At which biaxial strain in the (001) plane does the mean nearest-neighbour distance of ScInN2 (P-4m2) come to 2.1225 Å, within 0.0005 Å? This is determined with PET-MAD-S 1.6 in UPET 0.3.1. No settings other than -1, -0.5, 0, +0.5 and +1 % were considered in the runs.

A first run at 0 % gives 2.1251 Å. It is known that stretching a crystal usually moves its atoms apart. As the current value is too high, −1 % is run next and gives 2.1204 Å. Linear estimation from the last two results gives about −0.55 %. At −0.5 %, the nearest setting available, 2.1228 Å is obtained. This result lies within the tolerance, so no further runs are made.